**Finding the thickness of a film with (0001) faces that gives HfC (P6_3/mmc) a chosen electron affinity**

The task is to find the thickness of a film with (0001) faces at which HfC (P6_3/mmc) has an electron affinity of 3.72 eV, within 0.04 eV. The calculations use WC in Quantum ESPRESSO 7.5. The structures were not relaxed with the method used here. They were relaxed with PBE first. The available settings are limited to 4.6, 7, 9.3 and 11.6 Å.

A first calculation at 7 Å yields 3.34 eV. The value is too low. A single run gives no direction, so the next try is at 4.6 Å. The result is 3.00 eV. That moved away from the target. So the search turns to the other side, at 9.3 Å, which gives 3.61 eV. The value moved the right way but is still short of the target. Going on to 11.6 Å gives 3.70 eV. This is within the tolerance of the target. The search ends with four runs in total.